**Screening crystals of space group I422 for a given density**

Target: a density of 9.0 g/cm³, within 0.2 g/cm³. Candidates: 8 crystals of space group I422. Method: PBE in VASP 6.6.1, one candidate per run. For each candidate, the mean atomic mass is known in advance. The table lists it.

\begin{tabular}{lr}
\hline
candidate & mean atomic mass (u) \\
\hline
MnIn4Au & 119 \\
Hf4ZnSi & 135 \\
Zr4CoCu & 81 \\
Al4CuPt & 61 \\
Zr4CoAg & 89 \\
Ta4CoNi & 140 \\
In4CuAu & 120 \\
Zr4CoAu & 103 \\
\hline
\end{tabular}

Among crystals of space group I422, a higher mean atomic mass has mostly gone with a higher density in earlier results. The search uses this as a guide.

The search starts with Hf4ZnSi, which gives 11.7 g/cm³. The value is too high. The candidate Zr4CoAu has a lower mean atomic mass, 103 u, and its result is 8.7 g/cm³. Too low. A crystal with a higher mean atomic mass is chosen, MnIn4Au (119 u), and gives 8.9 g/cm³. The crystal meets the criterion, so no further candidate is needed. Total: three runs.